Among 8 crystals of space group P-3m1, which one has a density of 7.8 g/cm³, within 0.1 g/cm³? I find out with optPBE-vdW calculations in VASP 6.6.1, one crystal at a time. The mean atomic mass is known for all candidates. The table below shows it.

```
candidate   mean atomic mass (u)
Hf3TiSe8                     101
ZrTi                          70
NbSn3S8                       59
Pb3Te2Se                     159
Al3Ru2                        57
Al3Pd2                        59
Hf2TiSe4S2                    87
Al3Cu2                        42
```

I choose the candidates using a trend from earlier results: among crystals of space group P-3m1, the density is mostly higher where the mean atomic mass is higher.

The first candidate is Al3Ru2, and its density comes out as 6.0 g/cm³. I need a higher value, so I go to a crystal with a higher mean atomic mass. For Hf3TiSe8, with 101 u, I get 6.6 g/cm³. Too low. The next candidate should have a higher mean atomic mass, so I pick Pb3Te2Se (159 u), which gives 7.8 g/cm³. This is the crystal I was after, which ends the search.